**Finding the thickness of a film with (100) faces that gives GeO2 (rutile) a set minimum direct gap**

The aim is to find the thickness of a film with (100) faces that gives GeO2 (rutile) a minimum direct gap of 2.329 eV, to within 0.040 eV. We run calculations with PBE in GPAW 26.7.0 to find it. The crystal structures were relaxed with PBEsol before these calculations. The runs are limited to 4.4, 6.6, 8.9 and 11.1 Å.

At 8.9 Å, the first run gives 2.097 eV. The result is too low. One run is not enough to show the direction. So we also run at 6.6 Å, which gives 2.348 eV. That is close enough to the target of 2.329 eV. The search stops here.